Screening films with (11-20) faces for a wanted electron affinity

We look among 11 films with (11-20) faces for an electron affinity of 4.27 eV within 0.07 eV, calculating one candidate after another with PBE in VASP 6.6.1.

Band gap for each candidate, from earlier calculations:

| candidate | crystal structure | film | band gap (eV) |
|---|---|---|---|
| Al2CO(11-20) | P-6m2 | 10.4 Å | 2.3 |
| MgO(11-20) | P6_3/mmc | 7.0 Å | 3.0 |
| AlGaBiAs(11-20) | R3m | 8.6 Å | 0.6 |
| GaInTe2(11-20) | R-3m | 8.6 Å | 0.2 |
| MgZn3Te2S2(11-20) | P3m1 | 4.2 Å | 2.8 |
| Mg3TeSeS(11-20) | P3m1 | 8.6 Å | 2.3 |
| Cd5Se2S3(11-20) | R-3m | 4.0 Å | 1.1 |
| InP(11-20) | wurtzite | 4.2 Å | 2.0 |
| AlB2P3(11-20) | P3m1 | 8.5 Å | 0.5 |
| HfAl2CdO6(11-20) | P-3m1 | 3.4 Å | 2.8 |
| Ge3C(11-20) | – | 7 Å, Ge at the surface | 0.2 |

Among films with (11-20) faces, a larger band gap has mostly gone with a smaller electron affinity in earlier results, and the choice follows this. First: Mg3TeSeS(11-20), giving 3.40 eV. The result is too low. Cd5Se2S3(11-20), with the smaller band gap of 1.1 eV, follows and gives 4.30 eV. This crystal is therefore the answer, found after two runs.